PBEsol calculations in VASP are run one candidate at a time to find which of 10 crystals that contain cerium has a formation energy of −1.3469 eV/atom, within 0.0900 eV/atom. Below, the known mean atomic mass is given for each candidate.

```
candidate          structure  mean atomic mass (u)
CeAl2Ir2              I4/mmm                115.70
Ba2CeWS6              P4/mmm                 79.10
Ba2CeMoSe6            P4/mmm                 98.46
Ba2CeMoO6             P4/mmm                 60.67
Ce3HfO8               P4/mmm                 60.57
Ba2CeMoS6             P4/mmm                 70.31
CeVO3       cubic perovskite                 47.81
Ce2SbO2               I4/mmm                 86.80
CeGaO3      cubic perovskite                 51.57
LaCeFe2Ge2              P4mm                 89.33
```

For crystals that contain cerium, earlier results indicate that the formation energy is mostly higher where the mean atomic mass is higher, which informs the choice of candidate.

The search begins with CeAl2Ir2, which gives −0.7151 eV/atom. Too high. Next comes LaCeFe2Ge2, whose mean atomic mass is lower at 89.33 u, and it gives −0.5457 eV/atom. The result for LaCeFe2Ge2 moved away from the target, against the rule of thumb, so mean atomic mass is not all that counts. The search goes on. Since the result is too high, Ba2CeMoS6 is chosen for its lower mean atomic mass (70.31 u). It gives −1.4197 eV/atom. Here the result falls within the tolerance, identifying this crystal as the one looked for.